Objective: an elastic constant C11 of 145 GPa ± 7 GPa among 10 crystals of space group P-4m2 that contain carbon. Method: PET-OMat-S in UPET, one candidate per run.

Starting point: formation energy per candidate, from earlier calculations.

```json
[
  {"candidate": "TiSi3C4", "formation energy (eV/atom)": -0.152},
  {"candidate": "TaSiC2", "formation energy (eV/atom)": 0.150},
  {"candidate": "Y3V3Tl2C2", "formation energy (eV/atom)": -0.100},
  {"candidate": "Si14GeC", "formation energy (eV/atom)": 0.073},
  {"candidate": "Ge3C", "formation energy (eV/atom)": 0.511},
  {"candidate": "GeSn4C3", "formation energy (eV/atom)": 0.715},
  {"candidate": "GeSn2C", "formation energy (eV/atom)": 0.601},
  {"candidate": "HfSiC2", "formation energy (eV/atom)": -0.023},
  {"candidate": "Cd2Co3Ni3C2", "formation energy (eV/atom)": 0.054},
  {"candidate": "NbSiC2", "formation energy (eV/atom)": 0.204}
]
```

For crystals of space group P-4m2 that contain carbon, earlier results link a higher formation energy to a mostly lower elastic constant C11. The next candidate is chosen on that basis. The search begins with NbSiC2, for which the result is 296 GPa. The value exceeds the target. Next is GeSn2C, which has a higher formation energy (0.601 eV/atom). Result: 104 GPa. A straight line through the last two results puts the target at a formation energy of about 0.516 eV/atom. Of the remaining candidates, Ge3C (0.511 eV/atom) is nearest. It gives 140 GPa. This crystal meets the target, and no further candidates need to be checked.